**Share of S replaced by Te as a control on the Debye temperature of Li3NbS4 (P-43m)**

The aim here is to find the share of S replaced by Te at which Li3NbS4 (P-43m) attains a Debye temperature of 129 K, to within 4 K. The Debye temperature is computed with PET-OMAD-S in UPET. It should be kept in mind that the calculations were restricted to 0, 25, 50 and 75 %.

The first run, at 75 %, gives 120 K. With the extreme setting already giving too low a value, the search can only proceed in one direction. The next run therefore uses 25 %, and the value it gives is 159 K. Because the target falls between the results at 25 % and 75 %, the next choice is 50 %, lying in between, which returns 130 K. With the result now inside the tolerance, the search ends. It required three runs in all.